# Selecting a crystal by formation energy from crystals of space group Cmmm

Among 11 crystals of space group Cmmm, which one reaches a formation energy of -0.6921 eV/atom within 0.1000 eV/atom? MS2 calculations in VASP test one candidate at a time. Each candidate's mean nearest-neighbour distance, as found in earlier calculations, appears in the table below.

| candidate | mean nearest-neighbour distance (Å) |
|---|---|
| HfGeO4 | 1.944 |
| ZrHfO4 | 2.081 |
| SiGeO4 | 1.806 |
| ZrTa3C4 | 2.232 |
| NbMo | 2.775 |
| NbW | 2.777 |
| GeSnO4 | 1.935 |
| NbRe | 2.747 |
| TiTa3C4 | 2.203 |
| Ta3NbC4 | 2.218 |
| TaNb | 2.850 |

Among crystals of space group Cmmm, a larger mean nearest-neighbour distance has mostly gone with a higher formation energy in earlier results, and the search uses this as a guide. The first candidate is GeSnO4, with a formation energy of -1.8300 eV/atom. To raise the result, a crystal with a larger mean nearest-neighbour distance is taken: ZrTa3C4 (2.232 Å). Its result is -0.6886 eV/atom. With -0.6886 eV/atom, ZrTa3C4 meets the target of -0.6921 eV/atom after two runs.